The question was which of 13 single layers that contain chlorine had a net spin moment per atom of 0.573 μB, within 0.040 μB. We calculated the net spin moment per atom one candidate at a time, with PBE in GPAW. Each candidate had a mean nearest-neighbour distance from previous calculations. These values are listed below.

```
candidate,mean nearest-neighbour distance (Å)
V2BrClO2,2.1297
TiCl3,2.4274
MnCl2,2.5540
CoICl,2.4554
MgCuCl4,2.4190
Co2ICl3,2.4988
CoCl2,2.4417
Cr2I2Br3Cl,2.5194
Co2I3Cl,2.6330
CrPCl,2.3699
NiCl2,2.4025
FeCl2,2.4723
Cr2IBr3Cl2,2.4684
```

We relied on a trend seen in single layers that contain chlorine. Where the mean nearest-neighbour distance was larger, the net spin moment per atom was mostly larger too. The next candidate was picked on that basis. Cr2I2Br3Cl was calculated first. The net spin moment per atom was 0.750 μB. This was too high. We picked Cr2IBr3Cl2, with a smaller mean nearest-neighbour distance of 2.4684 Å. The result was 0.750 μB. That was too high. So a crystal with a smaller mean nearest-neighbour distance came next: MgCuCl4, with 2.4190 Å. It gave 0.167 μB. We drew a straight line through the last two results. It reached the target at a mean nearest-neighbour distance of about 2.4534 Å. The closest remaining candidate was CoICl (2.4554 Å). It gave 0.568 μB. This crystal met the target of 0.573 μB. The search ended.